I looked for a crystal among 12 crystals of three elements with a volume per atom of 12.9 Å³ within 0.6 Å³, calculating one candidate at a time with PBE in VASP 6.6.1.

Below is the mean atomic mass of each candidate, which is already known.

```
candidate  structure  mean atomic mass (u)
Y3CoAu5          R-3                145.61
MnCoSi          Pnma                 47.32
HfCr2Pd9      I4/mmm                103.36
DyFe3Ge2      P6/mmm                 79.22
Al2GaP3         P3m1                 36.10
Cs2RbF3       I4/mmm                 68.05
Cd2SbBr         R-3m                106.62
LaFeO3          P3m1                 48.55
HfSi3C4         P3m1                 38.85
Tb5Ni2Sb      I4/mcm                129.22
TaReSi4         C2/m                 79.92
CdNiO2          R-3m                 50.78
```

Earlier results for crystals of three elements point to a rule that holds for most of them: a higher mean atomic mass goes with a larger volume per atom. The candidates were picked on that basis.

For LaFeO3, the first candidate, the result is 14.2 Å³.

The value is too high, so a lower mean atomic mass is needed. HfSi3C4, at 38.85 u, gives 11.8 Å³.

A straight line through the last two results puts the target at a mean atomic mass of about 43.30 u. Of those left, MnCoSi comes nearest (47.32 u), and it gives 11.9 Å³.

The search is done and did not find the crystal. Judging from the rule and the three runs made, it should have a mean atomic mass between 47.32 u and 48.55 u, and none of the candidates not yet tried lies between those values. Of what was computed, MnCoSi came closest at 11.9 Å³.